I search for the strain along [100] under uniaxial stress that brings the mean nearest-neighbour distance of HfTi3Si4 (Pm) to 2.501 Å ± 0.002 Å, calculating with PET-OMat-S in UPET 0.3.1. I can run calculations only at the following settings: -4.5, -3, -1.5 and 0 %.

My first run is at 0 %. It gives 2.513 Å. So far the result is too high. Because stretching a crystal usually moves its atoms apart, the next run used -1.5 %. It gives 2.501 Å. That is within the tolerance, so the search ends here.